Which of 9 crystals that contain zirconium has a volume per atom of 15.9 Å³, within 0.2 Å³? You calculate the volume per atom for one candidate at a time with PBEsol in VASP 6.6.1.

Here is the known mean atomic mass of each candidate.

```
candidate,structure,mean atomic mass (u)
Zr6NiTe2,P-62m,96
Zr2HfWSi4,Pm,82
ZrSi3Ge2C2,Pm,43
MgZrNi2Sb2,R3m,79
Zr2HfTaMo2,Imm2,122
ZrSi2O,Cmmm,41
ZrHf2TiSe8,P-42m,94
Mg2ZrTiO6,I4/m,28
ZrS2,P4_2/nmc,52
```

For crystals that contain zirconium, previous calculations show that mean atomic mass and volume per atom mostly rise together. A higher mean atomic mass thus points to a larger volume per atom, and we choose accordingly.

For ZrS2, the first candidate, you obtain 20.0 Å³. The value is too high. Next is Mg2ZrTiO6, whose mean atomic mass of 28 u is lower, and the result is 11.3 Å³. The last two points suggest, on a straight line, a mean atomic mass of roughly 41 u. Among the remaining crystals ZrSi2O is closest, at 41 u. Its result is 14.6 Å³. A straight line through the two latest results reaches the target at a mean atomic mass of about 46 u. The best match left is ZrSi3Ge2C2 (43 u), and it yields 16.0 Å³. That matches the target of 15.9 Å³, and the search ends after four runs.